**Screening crystals that contain zirconium for a chosen elastic constant C33**

Which of 9 crystals that contain zirconium has an elastic constant C33 of 151.6 GPa, within 10.0 GPa? The search answers this by calculating one candidate at a time with PET-MAD-S 1.6 in UPET 0.3.1. Previous calculations provide the mean nearest-neighbour distance of all candidates. The table below lists them.

\begin{tabular}{lrr}
\hline
candidate & structure & mean nearest-neighbour distance (Å) \\
\hline
Zr3C2 & P-3m1 & 2.2937 \\
ZrTi2Ta2N5 & R3m & 2.1636 \\
RbKZrF6 & P-3m1 & 2.1928 \\
ZrSi3GeSnN8 & R3m & 1.9101 \\
ZrHf2Ti2N5 & I4/mmm & 2.1876 \\
Zr3Ta2CN4 & I4/mmm & 2.2342 \\
Zr2GaSb3 & P-4m2 & 2.9241 \\
ZrHf3N4 & R-3m & 2.2580 \\
Zr5As4 & P6\_3/mcm & 2.7564 \\
\hline
\end{tabular}

For crystals that contain zirconium, earlier results link mean nearest-neighbour distance and elastic constant C33. A higher value of one mostly comes with a lower value of the other. The choice of candidates follows this. The search starts with ZrSi3GeSnN8. The result is 465.2 GPa. This is above the target. The next crystal is Zr3C2, whose mean nearest-neighbour distance of 2.2937 Å is larger. It gives 185.8 GPa. The target is lower than this. A larger mean nearest-neighbour distance is needed. Zr5As4, with 2.7564 Å, yields 157.9 GPa. The target of 151.6 GPa is reached within the tolerance. This crystal is the answer, found after three runs.